### Search over share of Sc replaced by Al for a chosen formation energy of Sc3BiO6 (R3)

This search looks for the share of Sc replaced by Al at which the formation energy of Sc3BiO6 (R3) hits -2.407 eV/atom to within 0.030 eV/atom, using PBE as implemented in Quantum ESPRESSO. Only 0, 33.3, 66.7 and 100 % are available as settings for a run.

We start at 0 % and get -2.906 eV/atom. Because the first run already used an extreme setting and its value was too low, the search can only move in one direction. We tried 33.3 % next, which gives -2.741 eV/atom.

We moved in the right direction, just not far enough. The next run is at 100 %, further on, and gives -2.387 eV/atom. That is close enough to -2.407 eV/atom to count, so the search ends after three runs.